## Matching a required minimum direct gap within crystals that contain antimony

This search targets a minimum direct gap of 0.79 eV, within 0.10 eV, among 14 crystals that contain antimony. Each candidate is calculated separately with r2SCAN in VASP. The structures used here were obtained from an earlier relaxation with PBEsol.

The mean atomic mass of each candidate is already known and listed below.

<table>
<tr><th>candidate</th><th>structure</th><th>mean atomic mass (u)</th></tr>
<tr><td>Ta3SbO10</td><td>Pmm2</td><td>58.90</td></tr>
<tr><td>SrCd2Sb2</td><td>P-3m1</td><td>111.19</td></tr>
<tr><td>Y2Ni2BiSb</td><td>R3m</td><td>104.32</td></tr>
<tr><td>Ga2InSbP2</td><td>I-4m2</td><td>73.00</td></tr>
<tr><td>AlB2Sb2As</td><td>P3m1</td><td>61.17</td></tr>
<tr><td>Cd2Si2Sb3P</td><td>C2</td><td>84.66</td></tr>
<tr><td>Ga7SbAs6</td><td>I-4m2</td><td>75.67</td></tr>
<tr><td>WSb2O6</td><td>Aea2</td><td>58.15</td></tr>
<tr><td>TaPbSbO6</td><td>F-43m</td><td>67.32</td></tr>
<tr><td>LaSb5O12</td><td>R-3m</td><td>52.21</td></tr>
<tr><td>B4SbAs2P</td><td>R3m</td><td>43.23</td></tr>
<tr><td>TaCdSbO6</td><td>F-43m</td><td>56.79</td></tr>
<tr><td>Al4GaSb5</td><td>R3m</td><td>78.65</td></tr>
<tr><td>SrCaSb4O12</td><td>P-31m</td><td>44.82</td></tr>
</table>

For crystals that contain antimony, a smaller minimum direct gap has mostly been found together with a higher mean atomic mass, and the selection relies on this.

The search begins with B4SbAs2P. Its calculated minimum direct gap is 1.60 eV.

Too high: the next candidate needs a higher mean atomic mass. TaCdSbO6, at 56.79 u, yields 0.82 eV.

The search concludes with this crystal, which matches the target.